The search concerns WB (Cmcm) and asks which strain along [001] under uniaxial stress brings its density to 15.440 g/cm³, within 0.008 g/cm³. The answer is obtained from PBE calculations in VASP. Calculations are available only at -1.5, -0.75, 0, +0.75 and +1.5 %.

Starting at +1.5 %, the calculation gives 15.285 g/cm³. Stretching a crystal usually lowers its density, as is known. As the value so far is too low, the search continues with 0 %, which produces 15.378 g/cm³. A straight line through the two most recent results suggests the target near -1.00 %. The closest available setting is at -0.75 %, and there the value is 15.420 g/cm³. The last step moved the value in the right direction but not far enough. The next run is at -1.5 %, further along, and gives 15.461 g/cm³. Between the neighbouring settings -1.5 % and -0.75 % the result passes through 15.440 g/cm³, but neither setting gives a value within the tolerance. The closest result, 15.420 g/cm³, belongs to -0.75 %. A linear estimate places the target at about -1.12 %.